For Ir (fcc), I searched for the pressure that brings the linear thermal expansion coefficient at 300 K to 5.5 ×10⁻⁶/K ± 0.1 ×10⁻⁶/K. All runs used PBEsol in Quantum ESPRESSO 7.5. Calculations can be carried out at 0, 4, 8 and 12 GPa and at no other setting.

I began with a run at 0 GPa, which gave 6.1 ×10⁻⁶/K. Because the first result was too high at the extreme setting, only one side of the range is left to search. I took 4 GPa next and obtained 5.7 ×10⁻⁶/K. The direction was right, the step too small. At 8 GPa I obtained 5.4 ×10⁻⁶/K. The result lies within the tolerance of the target, so no further runs are needed.